PBE+D3(BJ) calculations in Quantum ESPRESSO are used to find at which strain along [11-20] under uniaxial stress the band gap of AlGaIn2O6 (R3) equals 2.179 eV, within 0.010 eV. All calculations start from structures relaxed with PBEsol. Calculations can be carried out only at the following settings: -3, -1.5, 0, +1.5 and +3 %.

At -3 %, the first run gives 2.250 eV. With the first run at the end of the available range and its result too high, all remaining candidates lie on one side. -1.5 % is tried next and gives 2.247 eV. This moved toward the target without reaching it, so +1.5 % is tried next and gives 2.151 eV. Using a straight line through the last two runs, the estimate is about +0.6 %. The nearest setting, 0 %, yields 2.219 eV. None of the available settings gives a result within the tolerance. The target of 2.179 eV falls between the results of the neighbouring settings 0 % and +1.5 %. +1.5 % is the closer of the two, with 2.151 eV, and a straight line between both results meets the target at about +0.9 %.